The task is to find the pressure at which BaZrAl2O6 (P4/mmm) has a mean nearest-neighbour distance of 1.972 Å, to within 0.001 Å. The calculations use PBEsol in VASP 6.6.1. Only the settings 0, 2.5, 5 and 10 GPa are available for runs.

A first run at 0 GPa returns 1.998 Å. The value so far is too high. Since pressure usually brings the atoms closer together, the next run uses 5 GPa. It gives 1.984 Å. A straight line through the last two points hits the target at about 9.3 GPa. At 10 GPa, the closest available, we obtain 1.972 Å. The deviation from the target of 1.972 Å is within the tolerance, so no further runs are needed.